Calculations with PBE, run in Quantum ESPRESSO 7.5, are used to find the biaxial strain in the (0001) plane at which YAuO2 (P6_3/mmc) has a density of 7.540 g/cm³ to within 0.020 g/cm³. Runs can be performed only at -1.5, 0, +1.5 and +3 %.

A first run at 0 % yields 7.829 g/cm³. Because stretching a crystal usually lowers its density, a value that is too high points towards +3 %. That setting yields 7.526 g/cm³. That meets the target of 7.540 g/cm³ within the tolerance, and the search stops after two runs.